**Effect of strain along [0001] under uniaxial stress on the mean nearest-neighbour distance of GaCuO2 (R-3m)**

The strain along [0001] under uniaxial stress at which GaCuO2 (R-3m) attains a mean nearest-neighbour distance of 1.875 Å, within 0.001 Å, is sought through calculations with r2SCAN in the unnamed plane-wave code. The computed data cover only the settings -0.8, 0, +0.8 and +1.6 %.

The first run, at 0 %, gives 1.884 Å.

The value so far is too high. Since stretching a crystal usually moves its atoms apart, the next run uses −0.8 %, which gives 1.875 Å. This is within the tolerance of the target, and the search ends.